## Identifying a crystal with the required ionisation energy from among films with (001) faces

The task is to find which of 13 films with (001) faces has an ionisation energy of 5.326 eV, to within 0.100 eV. The ionisation energy is calculated for one candidate at a time with PBEsol in Quantum ESPRESSO.

The band gap of each candidate is known from earlier calculations and is listed below.

```
candidate     crystal structure             film  band gap (eV)
CaSeO4(001)              I4_1/a           11.6 Å           3.45
Ba2ZnO3(001)               C2/c           12.4 Å           2.41
ZnSnO3(001)                C2/m            5.9 Å           1.94
Sn(001)                 diamond  4.9 Å, H-capped           1.67
LaGaO3(001)                Pnma           11.0 Å           2.55
ZrO2(001)              P4_2/mnm            4.8 Å           2.56
AlHO2(001)                 Pa-3            4.8 Å           4.32
Ta2ZnO6(001)           P4_2/mnm            9.2 Å           2.89
Bi2O3(001)                 Pccn           11.2 Å           1.68
Si(001)                 diamond  5.4 Å, H-capped           1.91
KTcO4(001)               I4_1/a            9.4 Å           3.43
Sc2GaN3(001)             I4/mmm            6.6 Å           0.89
HfO2(001)                  Pbca           10.1 Å           3.29
```

The selection draws on earlier results for films with (001) faces, in which a larger band gap has mostly been accompanied by a higher ionisation energy.

Starting with HfO2(001), the ionisation energy comes out at 7.243 eV.

Since the value is too high, the search moves to a smaller band gap and takes ZnSnO3(001) (1.94 eV), which yields 7.634 eV.

The result for ZnSnO3(001) does not follow the trend with band gap, so the band gap is clearly not all that counts. Being too high, this points towards a smaller band gap. The candidate Sc2GaN3(001), with a band gap of 0.89 eV, gives 3.470 eV.

The straight line through the two latest results meets the target at a band gap of about 1.36 eV. Among the remaining crystals Sn(001), with 1.67 eV, is closest, and its result is 5.413 eV.

That matches the target of 5.326 eV, so this is the crystal being looked for.